### Matching a wanted band gap among crystals that contain hafnium

This search runs through 14 crystals that contain hafnium, one PBE calculation in ABINIT at a time, until a band gap of 1.8 eV, within 0.2 eV, turns up.

The following table gives the known mean atomic mass of each candidate.

| candidate | structure | mean atomic mass (u) |
|---|---|---|
| ZrHf4C5 | I4/mmm | 86.5 |
| HfC | P6_3mc | 95.3 |
| Mg2HfSiO6 | R3 | 35.1 |
| HfSnPb2O6 | P4/mmm | 80.8 |
| HfSn3C4 | P-43m | 72.8 |
| HfGeO4 | Pc | 52.5 |
| ZrHf3N2 | Amm2 | 109.1 |
| HfCo | CsCl type | 118.7 |
| HfTiSiGeO8 | I-4m2 | 37.9 |
| Li2HfMoO6 | C2 | 38.4 |
| SrHfO3 | cubic perovskite | 62.8 |
| HfTiPb2O6 | P4/mmm | 73.7 |
| Ba2ZrHfO6 | P4/mmm | 64.0 |
| HfSiO4 | F-43m | 45.1 |

Earlier data on crystals that contain hafnium suggest that the mean atomic mass and the band gap move apart: a higher mean atomic mass mostly comes with a smaller band gap. The choice of candidates follows this. For SrHfO3, the first candidate, the calculation returns 3.8 eV. To bring the value down, we try HfC, with a mean atomic mass of 95.3 u, which is higher. It returns 0.8 eV. A linear estimate places the target at a mean atomic mass of about 84.5 u. The candidate nearest to that is ZrHf4C5, at 86.5 u, and it gives 0.0 eV. The result for ZrHf4C5 moves away from the target, against the rule of thumb, so the mean atomic mass is not all that counts. The search continues. Since the value lies below the target, we choose Ba2ZrHfO6 for its lower mean atomic mass, 64.0 u. Its result is 3.3 eV. The last two results, joined by a straight line, suggest a mean atomic mass of about 74.2 u. Among those left, HfTiPb2O6 (73.7 u) fits best. Its result is 1.7 eV. This is the crystal the search is after, found after five runs.